The lattice parameter c of NiAs (NiAs type) should come to 4.9274 Å, within 0.0060 Å. The pressure that achieves this is sought with PBE in VASP. Runs are possible only at 0, 2.5, 5 and 10 GPa.

Run one: 0 GPa, giving 5.0418 Å. So far the result is too high, and pressure usually shortens the lattice parameters. That points to 2.5 GPa, which gives 5.0092 Å.

From the last two runs, a linear estimate gives roughly 8.8 GPa. 10 GPa is the nearest setting on offer, and it yields 4.9286 Å. Here the search ends, since the result is within the tolerance.